The volume per atom of Si2GeO6 (C2) depends on the biaxial strain in the (001) plane. We look for the setting that gives 13.450 Å³, within 0.040 Å³. Each run uses PBE in VASP. The runs exist for -2, -1, 0, +1 and +2 %, and for no other settings.

Run one uses 0 % and yields 13.654 Å³. Here stretching a crystal usually gives it more volume. Our result is too high, so -1 % is the sensible next step. It yields 13.431 Å³. That is close enough to 13.450 Å³, and we stop here after two runs. We interpolate between the runs. Exactly 13.450 Å³ comes at about -0.91 %.